I looked for the thickness of a film with (110) faces at which the mean nearest-neighbour distance of AgIO4 (I-42m) hits 1.8923 Å (tolerance 0.0008 Å), using SevenNet-l3i5 in SevenNet. Runs are only available at 3.7, 7.4, 11.1 and 14.7 Å.

At 7.4 Å the result is 1.8893 Å. Too low, but one run can't show which way to move. A second run at 3.7 Å: 1.8789 Å. Wrong direction, so next is 11.1 Å on the other side: 1.8921 Å. That is close enough, so the search stops after three runs.

The runs described above, in order:

\begin{tabular}{lr}
\hline
thickness (Å) & mean nearest-neighbour distance (Å) \\
\hline
7.4 & 1.8893 \\
3.7 & 1.8789 \\
11.1 & 1.8921 \\
\hline
\end{tabular}